The question here is at which share of In replaced by Al the volume per atom of In2AsP (Cm) reaches 21.7 Å³, within 0.3 Å³. We answer it with r2SCAN calculations in GPAW. Runs can be done at 0, 16.7, 66.7, 83.3 and 100 %, but not at any setting in between or beyond.

At 0 %, the first result is 27.0 Å³.

The first run used the setting at one end of the range, and its value came out too high. That leaves only settings on one side, so the next run uses 66.7 %. It gives 23.3 Å³.

A linear estimate from the last two runs points to about 96 %. We use 100 %, the nearest setting we can run, and obtain 21.7 Å³.

That meets the target of 21.7 Å³. The search is complete after three runs.